The question is at which biaxial strain in the (001) plane the basal-plane lattice thermal conductivity at 300 K of Mg4ZnO5 (I4/mmm) reaches 26.22 W/(m K), within 0.60 W/(m K). Calculations with PET-OMat-S+D3(BJ) in UPET answer it. Runs are available only at -1.2, 0, +1.2 and +2.4 %.

The first setting is 0 %. It gives 22.20 W/(m K).
This lies below the target. To find the direction, a second run is made at +1.2 %. The result is 18.34 W/(m K).
A straight line through the last two runs reaches the target at about -1.2 %. The nearest setting available is -1.2 %. It gives 25.98 W/(m K).
The result is close enough to the target. The search took three runs.